### A worked example: biaxial strain in the (001) plane and the mean nearest-neighbour distance of Ti8Si5Ge3 (P2/m)

For Ti8Si5Ge3 (P2/m), we look for the biaxial strain in the (001) plane that gives a mean nearest-neighbour distance of 2.624 Å (within 0.001 Å). Calculations with PET-MAD-S 1.6 in UPET will tell us. Runs are possible at 0, +1.5, +3 and +4.5 %, and at no other setting.

Our starting point is 0 %. There the value is 2.599 Å.

We are too low at the moment. Recall that stretching a crystal usually moves its atoms apart. This points us to +3 %, which gives 2.619 Å.

The value improved but has not reached the target. We push on to +4.5 %. This gives 2.624 Å.

The result lies within the tolerance. The search is over after three runs.